Calculations with PBEsol in VASP are used to find a suitable pressure for W3MoO12 (Cm). The target is a mean nearest-neighbour distance of 1.787 Å. The tolerance is 0.001 Å. The available settings are limited to 0, 2.5, 5 and 10 GPa.

Run one uses 5 GPa. It yields 1.792 Å. The current value is too high. It is known that pressure usually brings the atoms closer together. The search therefore moves to 10 GPa, which gives 1.787 Å. The result matches the target of 1.787 Å within the tolerance. No further runs are needed.